## Picking a crystal by its refractive index from crystals that contain magnesium

Which of these 9 crystals that contain magnesium has a refractive index of 2.274, within 0.030? We calculate the refractive index for one candidate at a time, using PBEsol in VASP 6.6.1. Here is the minimum direct gap for each candidate, as found in earlier calculations:

```
candidate    structure  minimum direct gap (eV)
Mg4Te2SeS           Pm                    1.559
Mg5Se4S           Immm                    1.781
MgO2              Pa-3                    3.999
Mg3CdSe3S          R3m                    2.013
MgAlGaO4          Imma                    3.897
MgBeO2            P3m1                    4.492
MgF2          fluorite                    6.960
Mg3Zn2CdSe6       P31m                    1.487
Mg4SiPbO8        F-43m                    1.768
```

Earlier results for crystals that contain magnesium show that those with a larger minimum direct gap mostly have a lower refractive index. We use this to guide our choice.

First we calculate MgBeO2 and get a refractive index of 1.769.

Since the result is too low, the next candidate should have a smaller minimum direct gap. We take Mg5Se4S (1.781 eV) and get 2.530.

To bring the value down, we go to a crystal with a larger minimum direct gap: MgAlGaO4, at 3.897 eV. This gives 1.840.

With a straight line through the last two results, the target should be at a minimum direct gap of about 2.566 eV. Nearest to that among the rest is Mg3CdSe3S, at 2.013 eV, which gives 2.264.

This is the one we were after, with the target of 2.274 met, and the search ends after four runs.